Among 11 point defects in crystals that contain aluminium, a maximum gap near the Fermi level of 2.37 eV, within 0.09 eV, is sought. Each candidate is calculated in turn with PBEsol in VASP 6.6.1. The table gives the distance to the site's neighbours of every candidate from earlier calculations.

| candidate | crystal structure | defect | mean distance to neighbours (Å) |
|---|---|---|---|
| GaAlAs2 | Cm | Te-doped, cell of 24 atoms | 2.697 |
| HfTiAl4O10 | Amm2 | 10% N | 2.080 |
| AlInAs2 | P3m1 | Mg-doped, cell of 36 atoms | 2.592 |
| AlGa5Sb6 | C222 | 16.7% Si | 2.426 |
| AlF3 | R-3c | Co-doped, cell of 32 atoms | 1.897 |
| AlGa2As3 | P3m1 | Ge-doped, cell of 24 atoms | 2.440 |
| MgAl2S4 | Pnma | Ge-doped, cell of 28 atoms | 2.363 |
| AlGaInAs3 | Pmm2 | 25% Zn | 2.441 |
| AlIn2N3 | P3m1 | S-doped, cell of 36 atoms | 2.479 |
| GaAlN2 | P3m1 | 25% Zn | 1.997 |
| AlGaO3 | C2/m | 8.33% Cl | 2.434 |

Earlier results for point defects in crystals that contain aluminium show that a larger distance to the site's neighbours mostly goes with a smaller maximum gap near the Fermi level. This guides the choice of candidates.

First candidate: Mg-doped AlInAs2. Its maximum gap near the Fermi level comes out as 0.56 eV. The value lies below the target, so Ge-doped MgAl2S4 is chosen for its smaller distance to the site's neighbours, 2.363 Å. It yields 1.73 eV. The value falls short of the target, so the next candidate has a smaller distance to the site's neighbours. HfTiAl4O10 with 10% N, at 2.080 Å, gives 2.35 eV. This meets the target within the tolerance, so the search ends here with this crystal.